It is to be determined at which biaxial strain in its plane the electron affinity of WMoSe4 (single layer) reaches 3.983 eV, within 0.030 eV. This is answered by calculations with r2SCAN in VASP. Runs are restricted to the settings 0, +1, +2 and +3 %.

The initial setting is 0 %, for which the calculation gives 3.892 eV. Because the first run was placed at the end of the available range and its value was too low, the search is restricted to the settings on one side. The next run uses +2 %, and 4.188 eV is obtained.

A linear estimate places the target at about +0.6 %. Since +1 % is the nearest setting available, the next run is made there, with a result of 4.040 eV. The search ends without a match. Between 0 % and +1 %, which are neighbours among the available settings, the target of 3.983 eV is crossed, yet both results fall outside the tolerance. +1 % comes closest, giving 4.040 eV. Linear interpolation places the target at about +0.6 %.